# Tuning the maximum zone-centre phonon frequency without LO shift of Al4Sb3P (Pmm2) by biaxial strain in the (001) plane

This search determines the biaxial strain in the (001) plane that brings the maximum zone-centre phonon frequency without LO shift of Al4Sb3P (Pmm2) to 397.6 cm⁻¹, within 0.7 cm⁻¹. Calculations use PBEsol and are performed in VASP. Runs are available only at the following settings: -1, 0, +1 and +2 %.

The initial calculation at +2 % yields 384.6 cm⁻¹. Run 1 was made at an extreme setting, and its result was too low. The search therefore continues on one side only, with 0 %. Result: 393.5 cm⁻¹.

Assuming a linear dependence between the last two runs gives -0.9 %. The closest setting available, -1 %, yields 397.6 cm⁻¹. This is within the tolerance, and the search ends.